Suppose we need the mean nearest-neighbour distance of Hf2Ti3N5 (C2/m) to be 2.121 Å, to within 0.001 Å. At which biaxial strain in the (001) plane does that happen? Calculations with WC in SIESTA 5.4.2 can tell us. Before you choose, check which settings are available. The calculations exist only for -2.4, -1.6, -0.8 and 0 %.

To begin, a run at 0 % yields 2.135 Å. So far the value is too high. Since stretching a crystal usually moves its atoms apart, the next setting should lie on the side this points to, so we try −1.6 %. It gives 2.121 Å. This result is close enough to the target of 2.121 Å, and the search stops here after two runs.